### Which of the crystals that contain palladium has the wanted maximum atomic spin moment

I wanted one of 9 crystals that contain palladium with a maximum atomic spin moment of 3.00 μB, within 0.09 μB. The candidates were calculated one by one with PBE in FLEUR. The atomic positions and cells were relaxed with PBEsol first, and the calculations here were run on those structures.

For each candidate, the density of states near the Fermi level is already available from earlier calculations:

```
candidate           DOS within 0.2 eV of the Fermi level (states/eV per atom)
Ni2PdPt (R-3m)                                                          1.446
Ni2Pd (Immm)                                                            1.571
CoPd (CsCl type)                                                        1.548
FeCoCuPd (Pmmm)                                                         0.799
Fe3Pd (Cu3Au type)                                                      1.086
Fe3Pd (Fm-3m)                                                           0.951
MnFeNi5Pd (Pmm2)                                                        0.715
MnCoNi5Pd (Pmm2)                                                        1.315
FeCoPdRu (Pmmm)                                                         1.247
```

For crystals that contain palladium, earlier results suggest that those with a higher density of states near the Fermi level mostly have a smaller maximum atomic spin moment. That helps narrow down which candidate to try. I started with Fe3Pd (Cu3Au type), which gives 2.70 μB. Too low. Moving to a lower density of states near the Fermi level, the next candidate is Fe3Pd (Fm-3m) (0.951 states/eV per atom), which gives 2.88 μB. Going by a straight line through the last two results, the target sits at roughly 0.861 states/eV per atom in density of states near the Fermi level. Next is FeCoCuPd (0.799 states/eV per atom), the closest match left, at 2.95 μB. This one meets the target of 3.00 μB, so the search ends here after three runs.